# Locating the biaxial strain in the (100) plane that yields a desired median optical transition energy for Zr3HfO8 (I-42m)

For Zr3HfO8 (I-42m), we vary the biaxial strain in the (100) plane until the median optical transition energy matches 8.256 eV to within 0.010 eV, calculated with PBEsol in VASP. Only the settings -0.75, 0, +0.75 and +1.5 % are admissible for the calculations.

Starting from +0.75 %, the calculation gives 8.106 eV.

With the result below the target and only one point available, a run at -0.75 % tests the direction. It returns 8.250 eV. The search is complete after two runs, since this value matches the target within the tolerance.